Goal: a mean nearest-neighbour distance of 2.629 Å (within 0.001 Å) for Nb5Ga13 (Cmmm), to be reached by adjusting the strain along [001] under uniaxial stress. All runs used PET-OMAD-S in UPET 0.3.1. Only the settings -3, -2, -1 and 0 % were available for runs.

Run 1 was made at 0 % and gave 2.643 Å. Result too high. Because stretching a crystal usually moves its atoms apart, the search moved to -2 %, which returned 2.634 Å. The last two results, joined by a straight line, put the target near -3.1 %. The next run was at -3 %, the closest available, and gave 2.629 Å. The search ended here, since the result was inside the tolerance. Total: three runs.